Which share of Pt replaced by Pd brings the longitudinal speed of sound of Pt (fcc) to 4.21 km/s within 0.02 km/s? Runs with PBE in VASP answer this. Calculations exist for 0, 25, 50, 75 and 100 % and for no other settings.

We start at 75 %. The result is 4.30 km/s.
This is too high. One run does not show which way to go, so we try 100 %. It gives 4.40 km/s.
From the last two runs, a straight line hits the target at roughly 53 %. At 50 %, the closest setting, the result is 4.21 km/s.
This is within the tolerance, so the search ends.

Here are all the runs, in the order they were carried out.

```
share replaced (%)  longitudinal speed of sound (km/s)
75                                                4.30
100                                               4.40
50                                                4.21
```